Share of Y replaced by Hf as a means of setting the Debye temperature of YB2 (P6/mmm)

Calculations with PET-OMAD-S, run in UPET, are used to locate the share of Y replaced by Hf at which the Debye temperature of YB2 (P6/mmm) comes to 722 K, with a tolerance of 5 K. Calculations are available at 0, 33.3, 66.7 and 100 % and at no other settings.

At 100 %, the starting point, the result is 655 K. The first run was placed at one end of the range of settings, and its result came out too low. Only settings on one side are left to try, so the search moves to 33.3 %, which gives 722 K. That is close enough to the target of 722 K, so no further run is needed.